# Target mean nearest-neighbour distance of Al8Cu3Ir (C222): scan in biaxial strain in the (001) plane

Target: mean nearest-neighbour distance of Al8Cu3Ir (C222) equal to 2.5875 Å (tolerance 0.0020 Å). Varied: biaxial strain in the (001) plane. Method: PBE, CP2K 2026.2. Calculations are available only at 0, +1, +2 and +3 %.

Run 1: +1 %, result 2.5622 Å.

The current value is too low. Since stretching a crystal usually moves its atoms apart, the next setting is +2 %, which gives 2.5741 Å.

Fitting a straight line to the last two results puts the target near +3.1 %. The run at +3 %, the closest available setting, gives 2.5866 Å.

This is within the tolerance, and the search ends.